Find, with r2SCAN in VASP, the pressure that gives Ti3WSi4 (Pmm2) a volume per atom of 14.388 Å³ within 0.030 Å³. The available settings are 0, 2, 4, 6 and 8 GPa, and no others.

The first run, at 0 GPa, gives 14.752 Å³. Value too high. Since pressure lowers the volume per atom, next: 4 GPa, giving 14.390 Å³. This matches 14.388 Å³ within the tolerance. The search ends after two runs.